## Selecting from crystals that contain magnesium by effective electron mass

Sought is the one among 11 crystals that contain magnesium whose effective electron mass equals 0.166 mₑ within 0.010 mₑ. Each candidate is calculated in turn with PBEsol using GPAW 26.7.0.

The table below lists the band gap of each candidate, taken from earlier calculations.

| candidate | band gap (eV) |
|---|---|
| Mg2Hg2OF6 (Pmmn) | 2.00 |
| Mg4HfSi2SnN8 (P1) | 2.61 |
| Mg3ZnO4 (Cmmm) | 3.34 |
| MgZnAs2O7 (C2) | 2.46 |
| K3Mg2CdF9 (P-3m1) | 5.31 |
| MgCuAgSiS4 (I-4) | 1.42 |
| NaMgF3 (cubic perovskite) | 5.98 |
| Mg2SiSnN4 (Ama2) | 0.83 |
| Mg3TeSeS (Imm2) | 1.87 |
| Mg4Si2GeSnO12 (P1) | 2.85 |
| Li4Mg4BiAs3 (P-43m) | 0.59 |

Guiding the choice is a trend seen in earlier results for crystals that contain magnesium: a larger band gap mostly goes with a larger effective electron mass. The first candidate is MgCuAgSiS4, with an effective electron mass of 0.219 mₑ. Too high. Moving to a smaller band gap, the next choice is Mg2SiSnN4 (0.83 eV), which yields 0.206 mₑ. The next candidate, Li4Mg4BiAs3, has a smaller band gap (0.59 eV), as the last result was too high. It gives 0.169 mₑ. With this crystal found, the search is complete after three runs.